We want the minimum optical phonon frequency of YAlO3 (P3m1) to come to 146.19 cm⁻¹, give or take 0.70 cm⁻¹, and we look for the pressure that does this. Each run is a PBEsol calculation in GPAW 26.7.0. Keep in mind that runs are possible only at 0, 2, 4 and 6 GPa.

We begin with 0 GPa, which gives 140.38 cm⁻¹. The first run used a setting at one end of the range, and its value came out too low. That leaves only settings on one side, so the next run uses 4 GPa, which gives 150.40 cm⁻¹.

A linear estimate from the last two runs puts the target near 2.3 GPa. We run at 2 GPa, the closest available setting, and get 145.84 cm⁻¹. That is within the tolerance, and the search ends here.